### Searching crystals that contain chlorine for a given shear modulus

Using PET-OMAD-S in UPET, we calculate the shear modulus of 12 crystals that contain chlorine one after the other until one reaches 12.2 GPa within 0.3 GPa.

The table below lists the volume per atom for every candidate, taken from earlier calculations.

| candidate | structure | volume per atom (Å³) |
|---|---|---|
| Cd2AsCl | R3m | 29.01 |
| Mg2CdPCl3 | P4/mmm | 20.94 |
| CsK3Pd2Cl8 | Fmmm | 30.49 |
| NaAgCl2 | P3m1 | 21.08 |
| K4H3Cl | Pm-3m | 25.86 |
| Tl2BrCl | Imma | 33.45 |
| Cs2SrSnCl6 | P4/mmm | 34.49 |
| PbCl2 | Pnma | 25.64 |
| CsSnICl2 | P4/mmm | 37.42 |
| Cs2HgGeCl6 | Amm2 | 29.25 |
| Mg2BrCl3 | P-6m2 | 26.42 |
| Cd4CCl4 | I4/mmm | 18.58 |

The choice of the next candidate follows a trend seen in earlier results for crystals that contain chlorine: a larger volume per atom mostly comes with a lower shear modulus.

The search starts with CsSnICl2. Its shear modulus is 8.8 GPa.

Since the result falls short of the target, the next candidate has a smaller volume per atom. We take Cs2SrSnCl6 (34.49 Å³) and find 10.4 GPa.

The last two results, joined by a straight line, point to a volume per atom of about 31.19 Å³. Of the candidates left, CsK3Pd2Cl8 (30.49 Å³) comes closest, and its calculation returns 7.4 GPa.

Against the rule of thumb, the result for CsK3Pd2Cl8 moves away from the target. The volume per atom is thus only part of the picture, and we go on. Since the result falls short of the target, the next candidate has a smaller volume per atom. We take Mg2BrCl3 (26.42 Å³) and find 8.8 GPa.

The value lies below the target. We therefore choose PbCl2, with a smaller volume per atom of 25.64 Å³, and obtain 9.4 GPa.

We are below the target and move to NaAgCl2, whose volume per atom of 21.08 Å³ is smaller. This gives 12.1 GPa.

This is the crystal the search looks for, and the search ends after six runs.